At which biaxial strain in the (0001) plane does the minimum direct gap of Al8As5P3 (R3m) come to 1.647 eV, within 0.020 eV? I tried to answer this with PBEsol calculations in Quantum ESPRESSO. Only the following settings could be computed: -1, 0, +1 and +2 %.

At 0 %, the result is 1.961 eV.

The result is too high, and I do not yet know which way to turn. At +2 %, I get 1.658 eV. This is within the tolerance, so the search is over.